Our question concerns ZnSe (zinc blende): which volume per atom yields a band gap of 1.51 eV within 0.02 eV? We proceed by running revPBE+D4 calculations in VASP 6.6.1. Calculations are available only at 22.02, 22.469, 22.757 and 22.918 Å³, so the answer has to be one of these settings.

The first run, at 22.02 Å³, gives 1.54 eV. Too high at the outermost setting: the remaining candidates all lie on one side. Moving to 22.757 Å³, we obtain 1.41 eV. Between 22.02 Å³ and 22.757 Å³ the result must cross the target. At 22.469 Å³, within that interval, we obtain 1.46 eV. No available setting meets the tolerance. The neighbouring settings 22.02 Å³ and 22.469 Å³ bracket 1.51 eV, yet both miss it. 22.02 Å³ comes closest, with 1.54 eV, and linear interpolation puts the target at roughly 22.19 Å³.